## A target minimum direct gap among crystals of space group Imm2

Calculations with mBJ in VASP are used to find which of 13 crystals of space group Imm2 has a minimum direct gap of 2.6 eV, within 0.2 eV. They are made for one candidate at a time. The geometry of each crystal comes from an earlier relaxation with PBEsol, which is a different method from the one used here.

Before any calculation, we have the mean atomic mass of each candidate, as listed below.

| candidate | mean atomic mass (u) |
|---|---|
| Al2GaAs3 | 58.08 |
| CdHg2S3 | 101.63 |
| TiSnPb2O6 | 67.70 |
| AlIn2AsP2 | 65.58 |
| CdHg2Te3 | 149.40 |
| CdHg2Se3 | 125.08 |
| CaHfAl2O6 | 36.85 |
| ZrTiPb2O6 | 64.95 |
| CaSi6N8 | 21.38 |
| Zn3Hg2SeS4 | 80.45 |
| MgZn4Se4S | 63.38 |
| Sn2Pb4P2O13 | 63.63 |
| Sc2AlIn2N5 | 41.66 |

Earlier results for crystals of space group Imm2 show that those with a higher mean atomic mass mostly have a smaller minimum direct gap. This guides the choice of the next candidate.

For CaHfAl2O6, the first candidate, the calculation gives a minimum direct gap of 5.7 eV. Since the value is too high, the next candidate is CdHg2S3, with a higher mean atomic mass of 101.63 u. Its result is 1.2 eV. By a linear estimate the target should lie at a mean atomic mass of about 81.48 u. No remaining candidate is closer than Zn3Hg2SeS4, at 80.45 u, and its result is 1.7 eV. A linear estimate from the last two results places the target near a mean atomic mass of 42.33 u. The closest candidate left is Sc2AlIn2N5, with 41.66 u. It yields 2.5 eV. This crystal satisfies the search, which ends here after four runs.